Dependence of the change in volume per atom of Al2Sb4As3P3 (P3m1) on the pressure and choice of a working point

We look for the pressure that brings the change in volume per atom of Al2Sb4As3P3 (P3m1) to -5.57 % within 0.50 %, calculating with PBE+D3(BJ) in VASP. We can perform runs at 1, 2, 3 and 4 GPa, but at no other settings.

The first run, at 3 GPa, gives -8.63 %. Since the result is too low and the direction of change is not yet known, a second setting, 1 GPa, is tested. It gives -4.57 %. Since the results at 1 GPa and 3 GPa bracket the target, 2 GPa is chosen in between and yields -6.82 %. The search ends without a match. Between 1 GPa and 2 GPa there is no further setting, and the target of -5.57 % lies between their results. Neither is close enough. The nearer result belongs to 1 GPa, namely -4.57 %. Interpolating linearly, the target would be reached at about 1.4 GPa.